Searching films with (010) faces that contain antimony for a target ionisation energy

Which of these 16 films with (010) faces that contain antimony has an ionisation energy of 4.80 eV, within 0.03 eV? I calculate the ionisation energy one candidate at a time, with r2SCAN in VASP.

I start from the mean nearest-neighbour distances calculated earlier for each candidate.

```
candidate	crystal structure	film	mean nearest-neighbour distance (Å)
GaAlSb2(010)	Pmc2_1	7.5 Å	2.63
Al5GaSb6(010)	Cm	6.6 Å	2.67
AlIn2Sb2As(010)	Imm2	6.6 Å	2.67
Al2GaSb3(010)	Imm2	6.5 Å	2.67
Al4Sb2AsP(010)	Cm	4.1 Å	2.41
Al4SbAs3(010)	Cm	8.2 Å	2.46
Al4GaSb4As(010)	Cm	4.3 Å	2.53
Ga3Sb2As(010)	Imm2	6.3 Å	2.54
In3Sb2As(010)	Imm2	20.3 Å	2.71
GaIn3Sb2As2(010)	Cm	4.4 Å	2.57
Al4GaSb5(010)	Imm2	10.9 Å	2.66
AlInBSb3(010)	Cm	4.2 Å	2.39
Al5SbAs2P2(010)	Imm2	8.1 Å	2.41
AlIn2Sb3(010)	Imm2	13.6 Å	2.74
Ga2InSb3(010)	Imm2	13.5 Å	2.68
Al2GaSb2As(010)	Imm2	6.4 Å	2.54
```

Previous results for films with (010) faces that contain antimony link mean nearest-neighbour distance and ionisation energy. Those with a larger mean nearest-neighbour distance mostly have a lower ionisation energy, and I choose on that basis.

I begin with AlInBSb3(010) and get an ionisation energy of 5.10 eV. That is above the target. Next is Al4GaSb4As(010), with a larger mean nearest-neighbour distance of 2.53 Å. Result: 5.42 eV. Al4GaSb4As(010) went the wrong way, contrary to the rule of thumb. The mean nearest-neighbour distance does not decide everything. The search goes on. To lower the result, the next candidate has a larger mean nearest-neighbour distance: AlIn2Sb3(010) at 2.74 Å, yielding 4.81 eV. This is the crystal I was looking for.